Screening crystals of space group Pmmm for a target value of density of states near the Fermi level

This section follows a search among 11 crystals of space group Pmmm for a density of states near the Fermi level of 0.780 states/eV per atom, within 0.030 states/eV per atom, in which the candidates are calculated one at a time with PBEsol in SIESTA. It should be said that the structures were not relaxed in these calculations but had been relaxed beforehand with LDA. The table below lists the mean atomic mass, already known, for each of the candidates.

```
candidate	mean atomic mass (u)
FeNi4PdPt2	98.4
MnFeNi4Pt2	92.0
HfTi3Si4	54.3
CoNi4Pt2Ru	98.1
TiFeNi4Pt2	91.1
Ti3TaSi4	54.6
Ti3NbSi4	43.6
FeCoNi4Pt2	92.5
ZrTi3Si4	43.4
CoNi4PdPt2	98.8
CrFeNi4Pt2	91.6
```

In earlier results for crystals of space group Pmmm, the mean atomic mass and the density of states near the Fermi level have mostly risen together, so that a higher mean atomic mass points to a higher density of states near the Fermi level. This serves as a guide for the search.

Taking FeCoNi4Pt2 as the first candidate, we obtain a density of states near the Fermi level of 1.202 states/eV per atom. As the last result is too high, we move to Ti3TaSi4, whose mean atomic mass is lower at 54.6 u, and obtain 0.550 states/eV per atom. To raise the result, a crystal with a higher mean atomic mass is chosen, namely TiFeNi4Pt2 at 91.1 u, and it yields 0.568 states/eV per atom. As the last result is too low, we move to MnFeNi4Pt2, whose mean atomic mass is higher at 92.0 u, and obtain 0.767 states/eV per atom. This meets the target 0.780 states/eV per atom within the tolerance, and the search among the crystals concludes after four runs.